## Lattice parameter c of YAuS2 (P3m1) as a function of share of S replaced by Se

To locate the share of S replaced by Se that brings the lattice parameter c of YAuS2 (P3m1) to 5.82 Å (tolerance 0.02 Å), we carried out a series of PBE calculations with the unnamed plane-wave code. Calculations are available only at the following settings: 0, 16.7, 66.7, 83.3 and 100 %.

The first run, at 0 %, gives 5.73 Å. The first run used the extreme setting and returned a value that was too low. This left settings on a single side of it, of which 16.7 % was tried next. The result was 5.83 Å. This lies within the tolerance of the target value, and the search therefore stops here.